Calculations with LDA (ABINIT) were used to establish which strain along [110] under uniaxial stress brings the volume per atom of Si (diamond) to 19.70 Å³, with a tolerance of 0.03 Å³. Only the settings -2.4, -1.2, 0, +1.2 and +2.4 % were accessible in the calculations.

At 0 %, the initial value is 19.62 Å³. It is known that stretching a crystal usually gives it more volume. With the current value too low, +2.4 % is chosen next and yields 19.88 Å³. Next, +1.2 % is chosen as the available setting nearest to +0.7 %, where a straight line through the last two results meets the target. It gives 19.75 Å³. For the neighbouring settings 0 % and +1.2 %, the results lie on either side of 19.70 Å³, yet neither is close enough. The search therefore ends without a match. The nearest result, 19.75 Å³, belongs to +1.2 %, and a linear estimate puts the target at about +0.7 %.